Finding the biaxial strain in the (100) plane at which Fe2Co3Pt (Cmmm) reaches a given in-plane stress

At what biaxial strain in the (100) plane does the in-plane stress of Fe2Co3Pt (Cmmm) reach -7.949 GPa, to within 0.700 GPa? We answer this with calculations using PBEsol in VASP 6.6.1. Only the settings -1.6, -0.8, +0.8 and +1.6 % are open to calculation, so the search proceeds over this list alone.

Starting at +0.8 %, we find 3.442 GPa. So far the value is too high. Since more stretching needs more tensile stress, the next setting should lie on the side that corrects this, and we therefore try -0.8 %, which gives -3.845 GPa. Drawing a straight line through the last two results, we expect the target near -1.70 %. We therefore run at -1.6 %, the closest setting available, and obtain -8.080 GPa. This is within the tolerance of the target, so the search ends here.

The runs discussed so far are gathered here, listed in the order in which they were performed.

| strain (%) | in-plane stress (GPa) |
|---|---|
| 0.8 | 3.442 |
| -0.8 | -3.845 |
| -1.6 | -8.080 |